Search for the biaxial strain in the (010) plane that yields a specified volume per atom in HfTi2NiSi4 (Pm)

The aim is to identify the biaxial strain in the (010) plane for which the volume per atom of HfTi2NiSi4 (Pm) equals 14.099 Å³ to within 0.020 Å³. This is addressed by calculations with VASP at the PBEsol level. Only the settings -3, -2, -1 and 0 % could be sampled in the runs.

A first run at 0 % gives 14.377 Å³.
The last value was found to be too high. This points to the side of −1 %, because stretching a crystal usually gives it more volume, and a value of 14.229 Å³ was obtained with that setting.
Assuming a linear dependence between the last two points, the target would be reached at about −1.9 %. At −2 %, the nearest setting available, 14.086 Å³ is obtained.
The result therefore agrees with the target of 14.099 Å³ within the tolerance, so no further runs were made. In total, three runs were required.